**Search for a given surface energy among films with (0001) faces**

Among 11 films with (0001) faces, one with a surface energy of 0.90 J/m², within 0.10 J/m², was sought. Candidates were calculated one after another with PBE, using SIESTA. Earlier calculations had given the mean nearest-neighbour distance for each candidate, listed in the table below.

```
candidate,crystal structure,film,mean nearest-neighbour distance (Å)
Si3N4(0001),P6_3/m,4.4 Å,1.690
Rh3W(0001),P6_3/mmc,10.8 Å,2.625
In2Se3(0001),R-3c,9.4 Å,2.777
Mg3Au(0001),P6_3/mmc,4.3 Å,2.798
YOF(0001),R-3m,12.5 Å,2.326
VSi2(0001),P6_422,4.2 Å,2.461
Re(0001),P6_3/mmc,6.7 Å,2.703
SiO2(0001),P3_221,10.9 Å,1.618
Al(0001),P6_3/mmc,11.8 Å,2.834
Li3Sb(0001),P6_3/mmc,16.7 Å,2.701
Zr3N2(0001),R-3c,5.2 Å,2.115
```

The search was guided by a trend seen earlier for films with (0001) faces: where the mean nearest-neighbour distance was larger, the surface energy was mostly lower.

For the first candidate, VSi2(0001), the result was 2.18 J/m². A candidate with a larger mean nearest-neighbour distance was needed because the result was too high. Al(0001), with 2.834 Å, gave 0.90 J/m². This crystal matched the target of 0.90 J/m², and the search was ended after two runs.